This entry records the search for the biaxial strain in the (0001) plane at which the mean nearest-neighbour distance of Ta3AlC2 (P6_3/mmc) reaches 2.322 Å, within 0.001 Å. Each run is a PBE calculation performed in VASP. Calculations are available only at the following settings: -2, -1, 0, +1 and +2 %.

At 0 %, the initial calculation yields 2.310 Å. So far the result is too low. It is known that stretching a crystal usually moves its atoms apart. The search therefore moves to +1 %, which yields 2.317 Å. A linear estimate based on the last two results places the target near +1.7 %. The closest setting that can be used is +2 %, and it yields 2.322 Å. The result is within the tolerance, so no further run is needed. In total, three runs were made.

The runs described above are listed below in the order in which they were carried out.

```
strain (%),mean nearest-neighbour distance (Å)
0,2.310
1,2.317
2,2.322
```